Task: find the biaxial strain in the (11-20) plane that gives Se (P3_221) a mean nearest-neighbour distance of 2.4448 Å, within 0.0002 Å. The answer comes from PBE+D3(BJ) calculations done in VASP 6.6.1. The search is limited to the settings -2, -1, 0, +1 and +2 %, since runs are possible there and nowhere else.

Starting at -1 %, the calculation gives 2.4405 Å.

The current result is too low, and stretching a crystal usually moves its atoms apart. The search therefore continues with +1 %, which gives 2.4453 Å.

The results at -1 % and +1 % bracket the target. The next run is at 0 %, in between, and gives 2.4447 Å.

This is within the tolerance. The search is complete.

Between the runs, the value would be exactly 2.4448 Å at about +0.17 %, by interpolation.

The runs above are gathered in one table, in the order of calculation.

```
strain (%)  mean nearest-neighbour distance (Å)
-1                                       2.4405
1                                        2.4453
0                                        2.4447
```